Calculations with PET-OMat-S+D3(BJ) in UPET 0.3.1 were run one candidate at a time to find which of 13 crystals of space group P3m1 gives an elastic constant C11 of 27.5 GPa within 4.0 GPa.

The table below records the mean nearest-neighbour distance of each candidate, as obtained in earlier calculations.

```
candidate    mean nearest-neighbour distance (Å)
Bi2TeSe                                    3.016
HgPbI4                                     3.137
Ga5InBi3As3                                2.586
Ga3InSe4                                   2.519
MgZnSe2                                    2.481
Ca2BiI                                     3.113
Al2GaSbP2                                  2.404
Cd3HgSeS3                                  2.556
Cd2HgS3                                    2.543
Mg3HgSeS3                                  2.469
Pt4SeS7                                    2.399
AlGa2In3P6                                 2.418
CdPbI4                                     3.121
```

Previous results for crystals of space group P3m1 had shown that a larger mean nearest-neighbour distance was mostly accompanied by a lower elastic constant C11, and the next pick was based on this.

The search started with AlGa2In3P6, which gave 121.8 GPa. Since the value exceeded the target, Bi2TeSe was chosen for its larger mean nearest-neighbour distance of 3.016 Å. The result was 68.0 GPa. With the result too high, the search moved to a larger mean nearest-neighbour distance: HgPbI4 (3.137 Å), which gave 20.5 GPa. A linear estimate from the last two results placed the target near a mean nearest-neighbour distance of 3.119 Å. The closest remaining candidate, CdPbI4 at 3.121 Å, returned 28.4 GPa. The result met the target of 27.5 GPa within the tolerance, so this was the crystal being sought.